**Finding the share of Zn replaced by Mg that gives Zn3CdSeS3 (R3m) a target volume per atom**

The task is to find the share of Zn replaced by Mg at which Zn3CdSeS3 (R3m) has a volume per atom of 23.0 Å³, to within 0.1 Å³. The calculations use PBEsol in VASP. Keep in mind that runs are possible only at 0, 33.3, 66.7 and 100 %.

Our first calculation is at 100 %. It gives 23.9 Å³. With the first run at one end of the range giving too high a value, the search can only continue toward the other end. The next step is 33.3 %, which yields 22.1 Å³.

A straight line through the last two runs reaches the target at about 67 %. The nearest setting available is 66.7 %, and it gives 23.0 Å³. This matches the target of 23.0 Å³ within the tolerance, so the search stops after three runs.